Runs with r2SCAN in the unnamed code are used to find the strain along the line at right angles to a shortest lattice vector under uniaxial stress that brings the electron affinity of MoTe2 (single layer) to 4.16 eV, within 0.01 eV. The choice is limited to 0, +1.5, +3 and +4.5 %, since runs are possible only there.

The search starts at 0 %, which gives 3.93 eV.

Too low at the end of the range: the first run leaves only one side to search. Running +1.5 % next gives 4.00 eV.

By a straight line through the last two points the target lies at about +4.9 %. The run at +4.5 %, nearest to it, gives 4.16 eV.

This meets the target of 4.16 eV within the tolerance after three runs.